# Selecting from crystals that contain zinc by their minimum direct gap

We look for a minimum direct gap of 3.934 eV, to within 0.100 eV, among 12 crystals that contain zinc, calculating the candidates one by one with TASK in VASP 6.6.1. The geometries were not relaxed in this step, but earlier with r2SCAN.

The mean atomic mass needs no new calculation. The values for all candidates are these:

| candidate | structure | mean atomic mass (u) |
|---|---|---|
| MgZn2Se2S | P3m1 | 57.51 |
| HfZnGa2N4 | I-42m | 54.92 |
| Mg2Zn3SeS4 | I-4m2 | 45.20 |
| HfZnCu2S4 | I-42m | 62.40 |
| TiZnO3 | R-3 | 32.25 |
| ZnGa2SiN4 | I-42m | 36.12 |
| ScZnGaO4 | R3m | 34.87 |
| InGaZnO4 | R3m | 44.85 |
| Cu2ZnSnS4 | I-42m | 54.93 |
| Zn3Si2GeP6 | C2 | 42.57 |
| ZnCdHgSe3 | Imm2 | 102.55 |
| InGaZnO4 | Imma | 44.85 |

Among crystals that contain zinc, a higher mean atomic mass has mostly gone together with a smaller minimum direct gap in earlier results. This helps us decide which candidate to try.

Our first choice is HfZnCu2S4. Its minimum direct gap is 1.845 eV. Too low, so we move to a lower mean atomic mass and try TiZnO3 (32.25 u). Its result is 3.976 eV. This is the crystal we were looking for, and the search ends here.